Which strain along [001] under uniaxial stress gives SiGe3 (C2/m) the wanted volume per atom

Here is how I found the strain along [001] under uniaxial stress at which SiGe3 (C2/m) has a volume per atom of 22.760 Å³, to within 0.020 Å³. All runs were done with MACE-MPA-0 in MACE 0.3.16. I should add that I can only run the calculations at 0, +1, +2 and +3 % and at nothing in between.

I started at +3 % and got 22.831 Å³. The value so far was too high, and since stretching a crystal usually gives it more volume, the next setting had to lie on the side that corrects this. I chose +2 %, which gave 22.710 Å³. No setting reached the target in the end. +2 % and +3 % are neighbours among the available settings, and 22.760 Å³ lies between their results, yet neither result falls within the tolerance. The closer of the two is +2 %, with 22.710 Å³, and a straight line between them reaches the target at about +2.4 %.